The target is a volume per atom of 25.7 Å³, with a tolerance of 0.5 Å³. There are 12 crystals that contain copper to choose from. Each volume per atom comes from a PET-MAD-S 1.6 calculation in UPET 0.3.1.

Each candidate has a known mean atomic mass. These values are listed here.

| candidate | mean atomic mass (u) |
|---|---|
| In5Cu2Sn (P4mm) | 102 |
| TiAlCuW (F-43m) | 81 |
| InCu2Au2Sn (I4mm) | 126 |
| Cu2GePbSe4 (I-4) | 90 |
| Cu9Au2Pt (P-3m1) | 97 |
| CuPd2Sn (P2_1/m) | 99 |
| ZrCuPb2 (P4/nmm) | 142 |
| Cu2HgGeTe4 (Aem2) | 114 |
| Cu2ZnSnS4 (I-4) | 55 |
| Li2CuP (Heusler) | 27 |
| Ba2Cu2CS (P-6m2) | 74 |
| CaCuO2 (P4/mmm) | 34 |

The choice of candidate relies on earlier results for crystals that contain copper. In those results, the volume per atom is mostly larger where the mean atomic mass is higher.

First, Cu2ZnSnS4 is calculated. It gives 19.9 Å³.

The value falls short of the target. The search moves to a higher mean atomic mass. Cu2GePbSe4 has 90 u and gives 25.4 Å³.

This matches the target of 25.7 Å³ within the tolerance. The search ends with this crystal.